This brief records a search among 10 crystals of three elements for a mean nearest-neighbour distance of 2.62 Å (tolerance 0.04 Å). Each candidate is calculated in turn with the unnamed code at the r2SCAN level.

Each candidate is listed below together with its known mean atomic mass.

<table>
<tr><th>candidate</th><th>structure</th><th>mean atomic mass (u)</th></tr>
<tr><td>Al3PtRu2</td><td>Cmmm</td><td>79.69</td></tr>
<tr><td>PbZrO3</td><td>Imma</td><td>69.28</td></tr>
<tr><td>Sr3SnO</td><td>Pm-3m</td><td>79.51</td></tr>
<tr><td>ScAlN2</td><td>P3m1</td><td>24.99</td></tr>
<tr><td>Ni3Sn2Sb</td><td>P6/mmm</td><td>89.21</td></tr>
<tr><td>LaInSb</td><td>I4_1md</td><td>125.16</td></tr>
<tr><td>ScIn5N6</td><td>P3m1</td><td>58.59</td></tr>
<tr><td>RbKBa6</td><td>P-6m2</td><td>118.57</td></tr>
<tr><td>Hf3W3Sb2</td><td>R32</td><td>166.31</td></tr>
<tr><td>Cr2AlN</td><td>P6_3/mmc</td><td>36.25</td></tr>
</table>

The selection is guided by a trend seen in earlier results for crystals of three elements: those with a higher mean atomic mass tend to have a larger mean nearest-neighbour distance.

The first candidate is Cr2AlN, with a mean nearest-neighbour distance of 2.18 Å.

Being too low, the last result points to a higher mean atomic mass. ScIn5N6, with 58.59 u, is calculated next and gives 2.14 Å.

Against expectation, ScIn5N6 gives a value further from the target. Mean atomic mass evidently does not decide the outcome alone, and the search proceeds. Being too low, the last result points to a higher mean atomic mass. Ni3Sn2Sb, with 89.21 u, is calculated next and gives 2.62 Å.

This candidate satisfies the target within the tolerance, which completes the search after three runs.